**Setting the minimum direct gap of Al2InN3 (Cm) by adjustment of the biaxial strain in the (010) plane**

For Al2InN3 (Cm), the aim is a minimum direct gap of 1.959 eV, within 0.010 eV, and the quantity to be varied is the biaxial strain in the (010) plane. The calculations were carried out at the PBE level in Quantum ESPRESSO. Calculations are, however, available only at -2.4, -1.2, 0, +1.2 and +2.4 %, so the answer must be drawn from these settings alone.

The first run, at 0 %, gives 1.748 eV. As the value is below the target and the direction is not yet known, a second point is taken at -1.2 %, giving 1.925 eV.

The direction was correct and the distance insufficient. A run at -2.4 %, further along, gives 1.962 eV. This falls within the tolerance, and the search concludes after three runs.